### Solution: a crystal among crystals of four elements with a set band gap

We search 9 crystals of four elements for a band gap of 4.469 eV, allowing 0.200 eV. The candidates are calculated one after another with PBEsol, using Quantum ESPRESSO.

The mean nearest-neighbour distance of the candidates, from earlier calculations, is as follows.

```
candidate          mean nearest-neighbour distance (Å)
Y2TaNbO8 (P2)                                   1.9723
Li4ZrTiO6 (C2)                                  2.0054
NaCNO (R3m)                                     1.5108
Y2AlGaO6 (R-3)                                  1.9634
YGaCu2O4 (Imm2)                                 1.8868
Na6AgAuO2 (Fm-3m)                               2.4774
CaCdSn2O6 (R3)                                  2.0969
HfNbCN (R3m)                                    2.2287
SrCaRu2O6 (Imm2)                                2.0508
```

Earlier results for crystals of four elements show that those with a larger mean nearest-neighbour distance mostly have a smaller band gap. This guides the choice.

The first candidate is HfNbCN, with a band gap of 0.000 eV.

The value falls short of the target, which points to a crystal with a smaller mean nearest-neighbour distance. NaCNO has 1.5108 Å, and its calculation gives 4.397 eV.

This is the crystal we were looking for, so the search ends here.